**Finding the pressure that gives Fe3O4 (Fd-3m) a chosen density**

For Fe3O4 (Fd-3m), what pressure gives a density of 5.442 g/cm³ within 0.010 g/cm³? Calculations with PBEsol, done in VASP, will tell us. Only a fixed set of settings is available for the runs, namely 0, 2, 4, 6 and 8 GPa.

Our first calculation is at 8 GPa. The result is 5.669 g/cm³. The result so far is too high. Since pressure raises the density, the next setting should lie on the side that corrects this, so we ran 4 GPa, which gave 5.558 g/cm³. Drawing a straight line through the last two results, we expect the target near −0.2 GPa. We take the closest setting we can, 0 GPa, and get 5.445 g/cm³. That is close enough to the target of 5.442 g/cm³, and no further runs were needed. In total the search took three runs.